We look among 11 crystals that contain platinum for one with a Debye temperature of 210.9 K, within 4.0 K. The candidates are calculated one after the other with EAM, using LAMMPS 22 Jul 2025. Earlier calculations give the mean nearest-neighbour distance for every candidate, as set out in the following table.

```
candidate    structure  mean nearest-neighbour distance (Å)
TiCoPtMo         F-43m                                2.692
CoPdPt            P3m1                                2.613
FePt2Mo           Pmmm                                2.658
Fe6Co2NiPt3       Amm2                                2.511
Ni2PdPt         P4/mmm                                2.596
Co2Ni8PdPt          Pm                                2.473
AuPt7            Fm-3m                                2.786
FeNi6Pt         P4/mmm                                2.489
TaPt2W5          P-4m2                                2.628
CoPd2Pt             Cm                                2.648
FeCoNiPt        P4/mmm                                2.484
```

Earlier results for crystals that contain platinum show that those with a larger mean nearest-neighbour distance mostly have a lower Debye temperature. This guides the choice of the next candidate.

We start with Co2Ni8PdPt. Its Debye temperature is 370.8 K.

Since the value exceeds the target, the next candidate should have a larger mean nearest-neighbour distance. This is AuPt7, at 2.786 Å, which yields 213.7 K.

This crystal is therefore the one we were looking for, and no further candidates need checking.